The volume per atom of SiO2 (P3_121) is to be brought to 14.14 Å³ (tolerance 0.04 Å³) by varying the biaxial strain in the (0001) plane. Each run uses Tersoff in LAMMPS. Only the following settings are open for runs: 0, +1.5, +3 and +4.5 %.

First run at 0 %: 13.74 Å³. With the value too low, +3 % is taken next, since stretching a crystal usually gives it more volume. Obtained: 14.11 Å³. The run at +3 % gives 14.11 Å³, which meets the target. Runs made: two runs.